Target: a uniaxial stress of 0.795 GPa for Cs2MgH2F2 (I4/mmm), within 0.090 GPa. Setting to vary: strain along [001] under uniaxial stress. Each value is calculated with LDA in SIESTA 5.4.2. Only -3, -1.5, +1.5 and +3 % can be used as settings.

Starting at -1.5 % gives -0.696 GPa. We try +1.5 % next, because the value is too low and more stretching needs more tensile stress. The run gives 0.578 GPa.

Right direction, too short a step. Next run: +3 %. Result: 1.040 GPa. The neighbours +1.5 % and +3 % enclose the target of 0.795 GPa. Still, neither result is within the tolerance. The best available setting is +1.5 %, with 0.578 GPa. A linear estimate places the target at roughly +2.2 %.

Table of runs, in the order made:

\begin{tabular}{lr}
\hline
strain (\%) & uniaxial stress (GPa) \\
\hline
-1.5 & -0.696 \\
1.5 & 0.578 \\
3 & 1.040 \\
\hline
\end{tabular}